Calculations with PBE in SIESTA 5.4.2 are used to determine the biaxial strain in the (001) plane at which ScInN2 (Pmm2) attains an effective electron mass of 0.286 mₑ, to within 0.010 mₑ. The crystal structures used here had been relaxed beforehand with PBEsol. The calculations, however, can be carried out only at the settings -1.5, -0.75, 0, +0.75 and +1.5 %, and the answer must therefore be sought among these values.

A first calculation at +0.75 % yields 0.219 mₑ. This is too low, and since a single run does not show which way to go, a second run is made at -0.75 %. It gives 0.368 mₑ. A linear estimate from the last two results places the target at about +0.08 %, so the next run is made at 0 %, the closest setting available, and gives 0.286 mₑ. This lies within the tolerance, and the search ends here.